We sought, among 11 crystals that contain palladium, one with a maximum atomic spin moment of 2.76 μB, within 0.08 μB. The maximum atomic spin moment was calculated for one candidate at a time, using PBEsol in GPAW.

Earlier calculations provide the volume per atom for every candidate, as given below.

| candidate | structure | volume per atom (Å³) |
|---|---|---|
| Fe3Co4Pd4Pt | Pmm2 | 12.66 |
| FeCoPd | I4mm | 12.38 |
| V2FeCoNi6Pd6 | I-42m | 12.42 |
| CoPd4PtSi3 | Pm | 13.61 |
| Co7Pd | Fmmm | 11.09 |
| MnCoPd6 | P4/mmm | 14.09 |
| Co2NiPd | Cmmm | 11.68 |
| MnPd5 | Cmmm | 14.41 |
| Co2Pd | CdI2 type | 12.08 |
| Fe2PdRu | P4/mmm | 13.12 |
| MnFePd6 | Fm-3m | 14.19 |

For crystals that contain palladium, earlier results indicate that the maximum atomic spin moment is mostly larger where the volume per atom is larger. This served as a guide in the search.

1. Starting with Fe3Co4Pd4Pt, we obtain a maximum atomic spin moment of 2.93 μB.
2. Next, V2FeCoNi6Pd6 was chosen for its smaller volume per atom of 12.42 Å³, since the previous value was too high. It yields 3.07 μB.
3. Against the expected trend, V2FeCoNi6Pd6 moved the result further from the target. Since the volume per atom does not account for everything, we continued. Being too high, the value calls for a smaller volume per atom. For Co2Pd, with 12.08 Å³, the result is 1.80 μB.
4. Following the linear estimate of about 12.34 Å³ for the volume per atom, the next candidate was FeCoPd (12.38 Å³), which yields 2.75 μB.

The target is reached for FeCoPd, at 2.75 μB, after four runs in total.